**Searching films that contain magnesium for a target electron affinity**

This section searches 8 films that contain magnesium for one whose electron affinity is 5.020 eV, within 0.030 eV. Each candidate is calculated in turn with vdW-DF-cx in SIESTA. The calculations start from structures that had been relaxed beforehand with PBEsol. The table below collects the band gap of the candidates, as found in earlier calculations.

| candidate | crystal structure | film | band gap (eV) |
|---|---|---|---|
| MgZn3O4(010) | Cm | 4.9 Å | 2.09 |
| MgS2(11-20) | R-3m | 9.8 Å | 1.09 |
| MgZnO2(010) | C2/m | 6.0 Å | 1.15 |
| MgZn2CdS4(11-20) | R3m | 7.8 Å | 2.65 |
| MgTaNbO6(100) | P-42_1m | 9.5 Å | 2.76 |
| Mg2Be4P3N(010) | Cm | 7.0 Å | 1.45 |
| Mg3P2(11-20) | P-3m1 | 12.4 Å | 1.05 |
| MgZnSe2(10-10) | P6_3mc | 7.1 Å | 1.79 |

Since earlier results for films that contain magnesium show a larger band gap mostly going with a larger electron affinity, the band gap is used to guide the choice.

Starting with Mg2Be4P3N(010), the calculation gives 3.338 eV. With the value too low, a candidate with a larger band gap follows. MgTaNbO6(100), whose band gap is 2.76 eV, gives 5.040 eV. With this, the search has found the crystal it was looking for after two runs.